Tuning the mean nearest-neighbour distance of Ti2NiMo3 (P3m1) by pressure

This memo records a search for the pressure at which Ti2NiMo3 (P3m1) reaches a mean nearest-neighbour distance of 2.645 Å, give or take 0.002 Å. All runs use PBEsol in VASP 6.6.1. I can run the calculation at 0, 2.5, 5 and 10 GPa and at no other setting.

At 0 GPa the result is 2.657 Å. The value so far is too high. Since pressure usually brings the atoms closer together, I moved to 5 GPa, which gave 2.636 Å. From the last two runs, a linear estimate points to about 2.9 GPa, so I chose 2.5 GPa as the nearest available setting. It gives 2.646 Å. The result is within tolerance of the target, so no further runs are needed. Total: three runs.